Which of 11 crystals of space group Fmm2 has a density of states near the Fermi level of 0.40 states/eV per atom, within a tolerance of 0.03 states/eV per atom? To answer this, the density of states near the Fermi level is computed for each candidate in turn with PBEsol in VASP.

Previous calculations have established the volume per atom of each candidate, and these values are summarized in the table.

| candidate | volume per atom (Å³) |
|---|---|
| Al3InAg2 | 18.327 |
| ZnAu2GeSe2S2 | 22.384 |
| Al3InCu2 | 15.675 |
| TiAlW | 15.643 |
| Co7Pt | 11.030 |
| Al3InAu2 | 18.254 |
| Ti3MoSi2 | 14.785 |
| Al4TeSeS2 | 22.569 |
| Al3Ni2Pt | 13.303 |
| Fe3NiB2 | 8.661 |
| Sc2B2SbP3 | 18.144 |

The choice of candidates rests on earlier findings for crystals of space group Fmm2, according to which their volumes per atom and densities of states near the Fermi level mostly vary in opposite directions.

The first calculation concerns Fe3NiB2 and yields a density of states near the Fermi level of 0.75 states/eV per atom. This result is too high, so a crystal with a larger volume per atom is taken next: Ti3MoSi2, whose volume per atom is 14.785 Å³. It gives 0.76 states/eV per atom. For Ti3MoSi2, the result moved away from the target in spite of the rule of thumb. Evidently the volume per atom is not all that matters, and further candidates are considered. Since the value exceeds the target, the search turns to a crystal with a larger volume per atom, namely ZnAu2GeSe2S2 (22.384 Å³). The result is 0.08 states/eV per atom. Joining the last two results by a straight line indicates a volume per atom of roughly 18.808 Å³ for the target. The nearest remaining candidate is Al3InAg2 (18.327 Å³), which gives 0.38 states/eV per atom. The result matches the target of 0.40 states/eV per atom, so this crystal is the one sought, found after four runs.